## FeCo3 (P4/mmm): solving for the biaxial strain in the (001) plane at a wanted maximum atomic spin moment

Question: at what biaxial strain in the (001) plane does the maximum atomic spin moment of FeCo3 (P4/mmm) reach 2.406 μB, within 0.004 μB? I answered this with rev-vdW-DF2 calculations in VASP 6.6.1. All calculations use structures relaxed previously with PBEsol. There are no runs outside -1, 0, +1 and +2 %, so intermediate settings cannot be checked.

The initial calculation at -1 % gives 2.353 μB.
Result of the first run is too low, and it was taken at the outermost setting. The search therefore continues on the only side left, with 0 %, giving 2.377 μB.
The last two runs, joined by a straight line, reach the target at roughly +1.2 %. At +1 %, the nearest possible setting, the result is 2.405 μB.
That is close enough to 2.406 μB to be within the tolerance, so no further runs are needed.

The full list of runs, in order of execution:

| strain (%) | max. spin moment of an atom (μB) |
|---|---|
| -1 | 2.353 |
| 0 | 2.377 |
| 1 | 2.405 |